The task is to find, among 10 crystals that contain tellurium, a crystal with a bulk modulus of 54.14 GPa give or take 1.00 GPa. We work through the candidates one by one, using rev-vdW-DF2 in VASP 6.6.1.

Here are the values of volume per atom for the candidates, known from earlier calculations.

\begin{tabular}{lr}
\hline
candidate & volume per atom (Å³) \\
\hline
Ge2TeSe (P4/mmm) & 24.73 \\
PtTeO (P3m1) & 16.52 \\
Bi4Te4SO (P2/m) & 29.57 \\
WMoTeS3 (Pm) & 19.99 \\
Al2TeSe (R3m) & 28.19 \\
Ge3Te2Se (P3m1) & 25.97 \\
Pb2TeSe (P4/mmm) & 32.12 \\
GaTe (P6\_3/mmc) & 30.80 \\
Sn2TeSe (P4/mmm) & 29.95 \\
InSiTe3 (P-31m) & 31.18 \\
\hline
\end{tabular}

Earlier results for crystals that contain tellurium show that those with a larger volume per atom mostly have a lower bulk modulus. We use this to guide the choice among the candidates. The first candidate is PtTeO, and its bulk modulus comes out at 109.62 GPa. The result is above the target. We therefore move to a larger volume per atom and try Bi4Te4SO (29.57 Å³), which gives 33.02 GPa. From a straight line through the previous two results, the target should sit at a volume per atom near 25.97 Å³. The best match left is Ge3Te2Se, whose volume per atom is 25.97 Å³, and it gives 38.43 GPa. That is too low, so next we take a crystal with a smaller volume per atom: Ge2TeSe, whose volume per atom is 24.73 Å³. It gives 54.01 GPa. With that, this crystal meets the target of 54.14 GPa, and no further candidates need checking.